Search over biaxial strain in the (001) plane for a chosen volume per atom of Si7Sn (Amm2)

At which biaxial strain in the (001) plane does the volume per atom of Si7Sn (Amm2) come to 21.9 Å³, within 0.1 Å³? This was determined from LAK calculations in VASP. The available settings are limited to -2, -1, 0, +1 and +2 %.

Starting at +1 %, the result is 22.5 Å³.

The value so far is too high. Since stretching a crystal usually gives it more volume, the next run uses 0 %, which gives 22.2 Å³.

A straight line through the last two runs reaches the target at about -1.0 %. The nearest available setting is -1 %, which gives 21.9 Å³.

The target of 21.9 Å³ is thus met within tolerance, and the search stops here.